**Finding the biaxial strain in the (001) plane that gives Ba2ZrRuO6 (Fm-3m) the right volume per atom**

The question is which biaxial strain in the (001) plane gives Ba2ZrRuO6 (Fm-3m) a volume per atom of 14.317 Å³, within a tolerance of 0.020 Å³. Each step is a calculation with SevenNet-0, carried out in SevenNet. Runs are available at -3, -2, -1 and 0 % and at no other settings.

To begin with, a run at -3 % gives 13.846 Å³.

So far the result is too low. Physics offers a guide here: stretching a crystal usually gives it more volume. Following that hint, the next run uses -1 % and yields 14.157 Å³.

A linear estimate from the last two runs points to roughly 0.0 %, so the next run uses the nearest available setting, 0 %, and yields 14.320 Å³.

That is within the tolerance, so the search ends there, after three runs.